Searching crystals of space group P3m1 for a crystal with a target Debye temperature

Goal: a Debye temperature of 317 K (tolerance 10 K) among 9 crystals of space group P3m1. Method: PET-MAD-S 1.6 in UPET, one candidate per run.

Known mean atomic mass of the candidates:

| candidate | mean atomic mass (u) |
|---|---|
| Si3Ge2PbC2 | 57.6 |
| Mg5HgTe3S3 | 66.8 |
| GaAgTeSe | 96.0 |
| Zn2TeS | 72.6 |
| Sc3AlIn2N6 | 39.6 |
| Zn8Se3S5 | 57.5 |
| YAl2InN4 | 39.2 |
| Ge8Sn4Te8Se3S | 97.7 |
| NbMo3C2N2 | 54.1 |

For crystals of space group P3m1, earlier results show that a higher mean atomic mass mostly goes with a lower Debye temperature, and I choose the next candidate on that basis.

My first calculation was for NbMo3C2N2. It gave 664 K. To bring the value down, I picked Ge8Sn4Te8Se3S, with a higher mean atomic mass (97.7 u), and got 204 K. Since the value falls short of the target, I took Zn2TeS, whose mean atomic mass is lower at 72.6 u. The result was 273 K. By a linear estimate from the last two results, the target corresponds to a mean atomic mass near 56.6 u. The closest candidate left is Zn8Se3S5, at 57.5 u. It gave 320 K. With this result inside the tolerance, I have found the crystal, after four runs.